For SiO2 (P3_221), we looked for the biaxial strain in the (0001) plane at which the minimum direct gap was 5.992 eV, give or take 0.005 eV. We ran PBEsol in VASP at one setting after another. We could only run calculations at -4.5, -3, -1.5 and 0 %, so we limited the search to these settings.

We began with a run at −3 %, which gave 6.070 eV. The value was above the target, but a single run did not show the direction to move in. We tried −4.5 % next and got 6.092 eV. Because the last step went the wrong way, we turned around and tried −1.5 %. The result was 6.038 eV. Using a linear estimate from the last two runs, we expected the target at about +1.1 %. The run at 0 %, the nearest available setting, gave 5.992 eV. That result fell within the tolerance of the target, and we ended the search after four runs.